Adjusting the share of Cl replaced by Br to reach a target volume per atom in Cs3P2Cl9 (P-3m1)

We look for the share of Cl replaced by Br at which Cs3P2Cl9 (P-3m1) has a volume per atom of 33.57 Å³. A result within 0.20 Å³ of this counts as a match. All runs use r2SCAN in VASP 6.6.1. We cannot choose any setting we like here. The only ones we can run are 0, 11.1, 44.4, 77.8 and 100 %.

The search starts at 100 %, where the result is 34.32 Å³.

A value that is too high at an extreme setting narrows the search a good deal: only the settings on one side are left. Following this, we move on to 44.4 %. The calculation gives 32.30 Å³.

The last two runs define a straight line, and that line reaches the target near 79 %. The closest setting on offer is 77.8 %. It gives 33.66 Å³.

Because this is within the tolerance, the search is finished after three runs.